The density of ZrHfN2 (P4/mmm) depends on the pressure, and SevenNet-0 runs in SevenNet are used to find where it reaches 10.514 g/cm³, within 0.020 g/cm³. The workflow accepts 0, 3, 6 and 9 GPa as settings and no others.

A first calculation at 9 GPa gives 10.629 g/cm³. The current value is too high. Since pressure raises the density, the next run uses 6 GPa, which gives 10.524 g/cm³. That lies within the tolerance, which ends the search.